### Strain along [11-20] under uniaxial stress as a handle on the band gap of LaY2ScO6 (R3)

We look for the strain along [11-20] under uniaxial stress that gives LaY2ScO6 (R3) a band gap of 4.269 eV, within 0.009 eV, using PBE calculations in Quantum ESPRESSO. You may choose from -2, -1, 0, +1 and +2 %, and no other settings are possible.

The first run, at 0 %, gives 4.331 eV.

The value is too high. One run alone does not tell the direction, so we try −1 % next and get 4.357 eV.

Next, a linear estimate from the last two runs gives about +2.4 %, so the run is made at +2 %. It gives 4.246 eV.

A straight line through the last two runs reaches the target at about +1.4 %. The nearest available setting is +1 %, which gives 4.290 eV.

The search ends without a match. The settings +1 % and +2 % are next to each other among those available, and 4.269 eV falls between their results, but neither result is within the tolerance. The nearest is +1 % at 4.290 eV, and a linear interpolation puts the target at roughly +1.5 %.